The search looks for the share of In replaced by Al that brings the density of MgIn4CdS8 (F-43m) to 4.41 g/cm³ within 0.07 g/cm³, using r2SCAN calculations in VASP 6.6.1. The available settings are 0, 25, 50, 75 and 100 %. Runs at other settings are not possible.

Starting at 75 %, the result is 3.49 g/cm³.

The result lies below the target, and a single run gives no direction. The run at 100 % gives 3.11 g/cm³.

From a straight line through the last two results, the target lies near 14 %. At 25 %, the closest available setting, the result is 4.14 g/cm³.

The linear estimate from the last two runs is about 5 %. The next run uses the nearest available setting, 0 %, and gives 4.42 g/cm³.

The tolerance is met, which completes the search after four runs.